The question is which of 10 crystals of two elements reaches a longitudinal speed of sound of 7.2 km/s, to within 0.2 km/s. Each candidate is calculated separately with PBEsol, using VASP.

Below, the candidates are listed together with their mean atomic mass, which is known beforehand.

| candidate | mean atomic mass (u) |
|---|---|
| AgO (P4_2/mmc) | 62 |
| CO2 (P4_12_12) | 15 |
| Cd3Pb (Cu3Au type) | 136 |
| SnC (rock salt) | 65 |
| CaH2 (fluorite) | 14 |
| Al2S3 (R-3c) | 30 |
| GdPt3 (Cu3Au type) | 186 |
| EuSe (rock salt) | 115 |
| BaS2 (C2/c) | 67 |
| Al3Pt (P-6m2) | 69 |

The choice is guided by earlier results for crystals of two elements. In these, the crystals with a higher mean atomic mass mostly have a lower longitudinal speed of sound. We start with BaS2, which gives 3.8 km/s. To raise the result, we choose a lower mean atomic mass. The candidate CaH2 (14 u) gives 7.1 km/s. This matches the target of 7.2 km/s within the tolerance, so this crystal is the one we are looking for.